**Matching a target net spin moment per atom among crystals that contain iron**

The aim is to find, among 11 crystals that contain iron, one with a net spin moment per atom of 1.69 μB, give or take 0.06 μB. Candidates are calculated one by one with PBEsol in GPAW. The geometries come from an earlier relaxation with PBE.

From previous calculations, the density of states near the Fermi level of every candidate is known. The table lists them.

```
candidate          DOS within 0.2 eV of the Fermi level (states/eV per atom)
Mn2CdFe4Pb (R-3m)                                                      1.226
Fe4Pd (R-3m)                                                           0.924
FeCo7 (Cmm2)                                                           0.875
MgFe2B2 (I4/mmm)                                                       0.459
LuFe2B2 (I4/mmm)                                                       0.578
FeCo5 (P-3m1)                                                          1.106
MnFeBi2O6 (R3)                                                         0.386
Cr3Fe3Bi2 (P-6m2)                                                      0.971
Fe2Co3Au3 (Pmmm)                                                       0.854
FeMo3N4 (P2/m)                                                         0.604
FeNiAu2 (P4/mmm)                                                       1.329
```

In earlier results for crystals that contain iron, a larger net spin moment per atom mostly came with a higher density of states near the Fermi level, so the density of states near the Fermi level serves as a guide.

First up is Fe4Pd, which gives 2.24 μB. Too high, so the next pick has a lower density of states near the Fermi level. That is FeMo3N4, at 0.604 states/eV per atom, and it comes out at 0.33 μB. Joining the last two results with a straight line suggests a density of states near the Fermi level near 0.832 states/eV per atom. Among those left, Fe2Co3Au3 is nearest with 0.854 states/eV per atom. It comes out at 1.38 μB. Below target. Next is FeCo7, chosen for its higher density of states near the Fermi level (0.875 states/eV per atom), and it gives 1.71 μB. This crystal meets the target, so the search is done.